I wanted to find out which of 9 crystals of space group P-3m1 had a minimum direct gap of 1.47 eV, within 0.03 eV. The candidates were calculated one at a time with r2SCAN+D4 in VASP. Before these calculations, all structures had been relaxed with PBE+D3(BJ). The mean atomic mass of each candidate was already known and is listed in the following table.

```
candidate  mean atomic mass (u)
In2S3                      65.2
GaInS2                     62.2
Sb2S3                      67.9
Ga2TeSe                    86.5
Al2Se3                     58.2
MgH2O2                     11.7
ZnAl2SiO6                  24.3
In2SeS                     85.2
Cd3SeS2                    80.1
```

Earlier results for crystals of space group P-3m1 showed that those with a higher mean atomic mass mostly had a smaller minimum direct gap, and this was used to guide the choice of candidates. The first calculation was for In2S3, and the result was 1.41 eV. Since the result was below the target, I moved to a lower mean atomic mass and took GaInS2 (62.2 u). This gave 1.44 eV. This matched the target of 1.47 eV, and the search was stopped.